**The biaxial strain in the (11-20) plane at which NaScF4 (P-6) reaches a desired density**

To find where the density of NaScF4 (P-6) comes to 3.738 g/cm³, within 0.005 g/cm³, we vary the biaxial strain in the (11-20) plane and calculate each setting with PBEsol in Quantum ESPRESSO 7.5. Each candidate setting must come from this list: -1, 0, +1 and +2 %.

A first calculation at 0 % yields 3.776 g/cm³. So far the result is too high, and physics points the way: stretching a crystal usually lowers its density. The search therefore tries +2 % and obtains 3.701 g/cm³.

A straight line through the last two runs reaches the target at about +1.0 %. The nearest available setting is +1 %, and it gives 3.740 g/cm³. That is within the tolerance, so the search stops here.